A search over biaxial strain in the (001) plane for a target in-plane stress of BAs (zinc blende)

We determine the biaxial strain in the (001) plane for which the in-plane stress of BAs (zinc blende) equals 3.17 GPa within 0.80 GPa, and we do so by running PBEsol calculations in VASP. The calculations are possible at -2.4, -1.2, +1.2 and +2.4 % and at no other setting.

We start at +2.4 % and obtain 6.82 GPa. The current value is too high, and more stretching needs more tensile stress. The next setting is therefore −1.2 %. It returns −3.91 GPa. We fit a straight line to the last two runs and find the target at roughly +1.2 %. Running at +1.2 %, the nearest available setting, gives 3.57 GPa. The result falls within the tolerance, so no further run is needed.

The following table summarises each run of this search in the order it takes place.

\begin{tabular}{lr}
\hline
strain (\%) & in-plane stress (GPa) \\
\hline
2.4 & 6.82 \\
-1.2 & -3.91 \\
1.2 & 3.57 \\
\hline
\end{tabular}